**Matching a wanted substitution energy among point defects in crystals that contain tin**

Among 11 point defects in crystals that contain tin, I looked for a substitution energy of 1.746 eV to within 0.200 eV, calculating one candidate at a time with PBEsol in VASP 6.6.1.

I started from earlier calculations, which provide the change in volume per atom of every candidate, as listed below.

```
candidate	crystal structure	defect	change in volume (%)
Si2GeSn	R3m	Sb-doped, cell of 28 atoms	-0.075
SiSnC	P3m1	Al-doped, cell of 24 atoms	-2.625
Cs6ZnSnS6	Cm	P-doped, cell of 28 atoms	0.242
Zr10Sn7	P-31m	As-doped, cell of 34 atoms	-1.237
Sn4Pb2Se3S3	Pm	Bi-doped, cell of 24 atoms	1.297
NiCuAgSn	F-43m	Bi-doped, cell of 32 atoms	1.191
Si5GeSn2	R3m	Al-doped, cell of 32 atoms	0.586
Y2Al3SiSn	Cm	Sb-doped, cell of 28 atoms	-0.009
SiSn	P3m1	As-doped, cell of 36 atoms	-0.992
Sr2HfSnO6	I4/m	In-doped, cell of 40 atoms	0.902
ZnCdSn2O6	R3	Bi-doped, cell of 40 atoms	1.284
```

Earlier results for point defects in crystals that contain tin show that those with a larger change in volume per atom mostly have a higher substitution energy, and I used this to guide my choice.

I started with Sb-doped Y2Al3SiSn, which gives -0.162 eV. Since the value is too low, I chose Bi-doped Sn4Pb2Se3S3, with a change in volume per atom of 1.297 %, which is larger. The result is 1.752 eV. That value is what I was looking for, so the search ends with this crystal.